# The thickness of a hydrogen-capped film with (11-20) faces at which SiGe3 (P3m1) reaches the wanted ionisation energy

For SiGe3 (P3m1), we want an ionisation energy of 5.04 eV (within 0.03 eV) and ask which thickness of a hydrogen-capped film with (11-20) faces gives it. Calculations with PBE in VASP 6.6.1 were used to find out. The runs were limited to 6, 8, 10 and 12 Å, so no other settings were available to us.

At 8 Å, the result is 4.74 eV.

The result is too low. With only one point the direction is unclear, so we checked 10 Å as well: 4.57 eV.

The last step went the wrong way, so we tried 6 Å, on the other side. It gives 5.04 eV.

This is close enough to 5.04 eV, and we are done after three runs.